Target: a minimum direct gap of 1.029 eV for InAlSb2 (R3m), within 0.005 eV. The setting to vary is the biaxial strain in the (0001) plane. All runs use HSE06 in PySCF. Before these calculations, the structures had been relaxed with r2SCAN. The search is limited to -2, -1, 0, +1 and +2 %. Runs cannot be made at any other setting.

A first calculation at 0 % gives 0.970 eV.

The value is below the target. One run does not show which way to go. So a second run is made at -2 %, giving 1.026 eV.

This is within the tolerance. The search ends.